We look for the strain along [0001] under uniaxial stress that brings the static permittivity of ScInN2 (R-3m) to 40.3, allowing a deviation of 0.3. Each run uses r2SCAN in the unnamed plane-wave code. Keep in mind that the crystal can be computed at -1.5, 0, +1.5 and +3 % only.

Starting at +1.5 %, we obtain 42.3. The first result exceeds the target. A second point is needed to see the direction, so we calculate at +3 % and get 45.2. The linear estimate from the last two runs is about +0.5 %. The closest setting we can use is 0 %, and there the result is 40.2. That result is close enough to 40.3, and the search stops after three runs.